The task is to find, among 11 films with (110) faces, a crystal with an ionisation energy of 6.21 eV, within 0.07 eV. Candidates are calculated one at a time with PBEsol in VASP. The table lists the band gap of the candidates, as obtained in earlier calculations.

```
candidate      crystal structure                    film  band gap (eV)
Al2SbAs(110)                   –  9 Å, As at the surface          0.766
SiGe(110)                   C2/c         9.9 Å, H-capped          1.266
YPtSb(110)          half-Heusler                   4.6 Å          0.175
NaLiCl2(110)              P4/mmm                   5.4 Å          5.402
NaBr(110)              rock salt                   4.2 Å          3.933
BPC2(110)                 P222_1                  11.4 Å          0.369
In2AsN(110)                    –   9 Å, N at the surface          0.167
HfSnS4(110)                 Imma                  10.2 Å          1.132
InAlN2(110)                I-42d                  10.0 Å          1.017
WSiO4(110)                I4_1md                   8.7 Å          0.335
BaAlAgH6(110)              F-43m                  10.8 Å          0.603
```

Earlier results for films with (110) faces show that a larger band gap mostly comes with a higher ionisation energy. This trend guides the choice of candidates.

First, InAlN2(110) is calculated. Its ionisation energy is 5.38 eV. Since the value falls short of the target, a crystal with a larger band gap is chosen next. This is SiGe(110), at 1.266 eV, which gives 4.73 eV. For SiGe(110), the result departed from the target, in contrast to the expected trend. This shows that the band gap alone does not decide the result. The search continues. Since the value falls short of the target, a crystal with a larger band gap is chosen next. This is NaBr(110), at 3.933 eV, which gives 6.20 eV. The search ends here, since this crystal meets the target within the tolerance.